One of 10 indium-doped crystals is wanted whose substitution energy is 2.48 eV within 0.09 eV. The substitution energy comes from r2SCAN+D3(BJ) runs in VASP 6.6.1, one crystal per run.

For every candidate, the change in volume per atom is already available from previous calculations and is listed below.

\begin{tabular}{lrrr}
\hline
candidate & crystal structure & defect & change in volume (\%) \\
\hline
Ti2SnS6 & P-31m & In-doped, cell of 27 atoms & 0.94 \\
WMoTeS3 & P3m1 & In-doped, cell of 24 atoms & 3.41 \\
TiTe2 & CdI2 type & In-doped, cell of 27 atoms & 2.81 \\
NbMo3S8 & Pmm2 & In-doped, cell of 24 atoms & 4.12 \\
WMoTeSe3 & P3m1 & In-doped, cell of 24 atoms & 2.38 \\
TaW3S8 & Pmm2 & In-doped, cell of 24 atoms & 4.04 \\
Hf2TeSeS2 & Pm & In-doped, cell of 24 atoms & 1.12 \\
TaS2 & R-3m & In-doped, cell of 24 atoms & 2.95 \\
TiSnS4 & P-3m1 & In-doped, cell of 24 atoms & 0.79 \\
NbMoSe4 & P-6m2 & In-doped, cell of 24 atoms & 4.02 \\
\hline
\end{tabular}

The change in volume per atom serves as a guide here, since earlier results for indium-doped crystals show that a larger change in volume per atom mostly comes with a higher substitution energy.

We start with In-doped TiTe2 and obtain 2.33 eV. Below the target. Next is In-doped TaS2, whose change in volume per atom is larger at 2.95 %, with a result of 2.50 eV. The target is met by In-doped TaS2, at 2.50 eV, found after two runs.